The target is a substitution energy of 1.13 eV, within 0.09 eV, among 8 point defects in crystals that contain ruthenium. Each candidate is calculated in turn with r2SCAN, using the unnamed plane-wave code.

Below, the change in volume per atom of each candidate is given as found in earlier calculations.

```
candidate	crystal structure	defect	change in volume (%)
Al2Ru	I4/mmm	Ge-doped, cell of 48 atoms	0.08
IrRu	Cm	Pt-doped, cell of 30 atoms	0.46
Ba2TiRuO6	P4/mmm	Cs-doped, cell of 30 atoms	0.56
RuO2	P4_2/mnm	S-doped, cell of 24 atoms	3.86
SrCaRu2O6	Amm2	Cl-doped, cell of 30 atoms	4.47
Ru	hcp	Be-doped, cell of 36 atoms	-0.58
RuB2	Pmmn	C-doped, cell of 24 atoms	-0.21
AlRu	CsCl type	Co-doped, cell of 32 atoms	-0.78
```

The choice is guided by earlier results for point defects in crystals that contain ruthenium: those with a larger change in volume per atom mostly have a higher substitution energy.

Cs-doped Ba2TiRuO6 comes first. Its substitution energy is 4.75 eV.

With the result too high, Co-doped AlRu is chosen for its smaller change in volume per atom of -0.78 %. It returns 0.40 eV.

Joining the two latest results by a straight line points to a change in volume per atom of roughly -0.56 %. Be-doped Ru, with -0.58 %, is nearest among those left and yields 0.56 eV.

Since the result falls short of the target, Ge-doped Al2Ru follows, its change in volume per atom being larger at 0.08 %. The result is 1.13 eV.

That value meets the target of 1.13 eV, so this crystal is the one looked for.